Here 13 crystals that contain sulfur are screened for a maximum zone-centre phonon frequency without LO shift of 365.2 cm⁻¹, with a tolerance of 7.0 cm⁻¹, by calculating one candidate after the other with PET-OMAD-S in UPET. The table below gives the mean atomic mass of each candidate, which is already available.

```
candidate      structure  mean atomic mass (u)
HgPb2TeS2           P3m1                   134
CuAgAs2S2         Pmc2_1                    64
CdS          zinc blende                    72
Ag2HgSnSe3S           Cm                   101
CdSnS2            P4/mmm                    74
ZnIn2S4              I-4                    60
Cd2HgSeS2           Imm2                    95
Hg3Te2S             P3m1                   148
Ge3Te2S           I4/mmm                    84
ZnCd3SeS3            R3m                    72
K3AsS4             I-42m                    40
ScNbS3               R-3                    47
Ge4Se3S           P4/mmm                    70
```

Among crystals that contain sulfur, earlier results indicate that a higher mean atomic mass usually goes with a lower maximum zone-centre phonon frequency without LO shift. That trend is used to guide the search. The first candidate is HgPb2TeS2, and its maximum zone-centre phonon frequency without LO shift comes out at 210.5 cm⁻¹. The value falls short, so the next choice is CdS, whose mean atomic mass of 72 u is lower. Its result is 231.9 cm⁻¹. As the result lies below the target, the search continues with K3AsS4, where the mean atomic mass is lower at 40 u, and obtains 402.4 cm⁻¹. A straight line through the last two results puts the target at a mean atomic mass of about 47 u. Of the remaining candidates, ScNbS3 comes closest at 47 u, and it gives 370.1 cm⁻¹. Since this meets the target value 365.2 cm⁻¹, the search is finished.